## Finding the thickness of a film with (100) faces that gives SiGeN2O (P2_1) the wanted band gap

So here's the problem: for SiGeN2O (P2_1), what thickness of a film with (100) faces gives a band gap of 2.870 eV, to within 0.010 eV? We'll work it out with PBE calculations in VASP 6.6.1. The set of possible runs is limited to 4.8, 9.7, 14.5 and 19.3 Å.

Our first setting is 19.3 Å, and it gives 2.911 eV. So the opening run was at the edge of the range, and it gave too high a value. There is no room to go further out, which means every remaining candidate is on one side. We take 9.7 Å next and get 2.748 eV. We've bracketed the target between 9.7 Å and 19.3 Å. So we go to 14.5 Å, between the two, and get 2.867 eV. This result is within the tolerance, which ends the search.